Among 13 crystals that contain fluorine, one with a band gap of 1.697 eV, within 0.300 eV, is sought. Calculations use WC in FLEUR MaX-R8.1, for one candidate at a time. Before these calculations, the structures were relaxed with a different method, PBEsol.

The mean atomic mass of each candidate is already known. The table lists it.

| candidate | structure | mean atomic mass (u) |
|---|---|---|
| SnPb3F8 | Pm-3m | 74.4 |
| Cs2LiGaH4F2 | C2/m | 38.5 |
| Li2LuYF8 | I-4 | 35.8 |
| CuSnF6 | R-3 | 37.0 |
| BaClF | P4/nmm | 63.9 |
| CaClF | P4/nmm | 31.5 |
| Cs4ClF3 | Pm-3m | 78.0 |
| SrF2 | fluorite | 41.9 |
| BaBrF | P4/nmm | 78.7 |
| BaIF | P4/nmm | 94.4 |
| BaAgTeF | P4/nmm | 97.9 |
| K2NaInF6 | Fm-3m | 33.0 |
| Ag5Br4F | I4/mmm | 87.8 |

The choice follows a trend seen in earlier results for crystals that contain fluorine. Those with a higher mean atomic mass mostly have a smaller band gap.

For SnPb3F8, the first candidate, the band gap is 3.493 eV.

Too high. The next candidate should have a higher mean atomic mass. BaIF, at 94.4 u, gives 3.756 eV.

The result for BaIF moved away from the target. This goes against the rule of thumb. So the mean atomic mass is not all that counts. The search goes on. Since the result is too high, BaAgTeF comes next. Its mean atomic mass of 97.9 u is higher. The calculation gives 1.558 eV.

This meets the target of 1.697 eV, so the search ends here.